The mean nearest-neighbour distance of LaPd3Se4 (Pm-3n) as a function of biaxial strain in the (110) plane

This section determines the biaxial strain in the (110) plane at which LaPd3Se4 (Pm-3n) attains a mean nearest-neighbour distance of 2.5694 Å, within 0.0005 Å, using PET-MAD-S 1.6 calculations carried out in UPET. Calculations are available at -1.5, -0.75, 0, +0.75 and +1.5 % and at no other settings.

A first calculation is made at 0 % and returns 2.5665 Å. So far the result is too low. It is known that stretching a crystal usually moves its atoms apart, and this points the search toward +1.5 %. The value there is 2.5696 Å. That is close enough to the target of 2.5694 Å, so no further run is needed. Between the calculated points, interpolation gives about +1.403 % as the setting for exactly 2.5694 Å.